Finding the strain along [11-20] under uniaxial stress that gives BN (P6_3/mmc) a chosen minimum direct gap

Using LDA in PySCF, we search for the strain along [11-20] under uniaxial stress at which the minimum direct gap of BN (P6_3/mmc) comes to 3.40 eV, allowing a deviation of 0.01 eV. The geometries rest on rev-vdW-DF2, with which we relax each crystal before the calculations reported here. The calculations cover only the settings -2, -1, 0, +1 and +2 %.

At −2 %, the starting point, the calculation yields 3.43 eV. An extreme setting starts the search, and its result exceeds the target. This leaves candidates on one side only. Among them, −1 % comes next and gives 3.41 eV. The value falls within the tolerance, which concludes the search.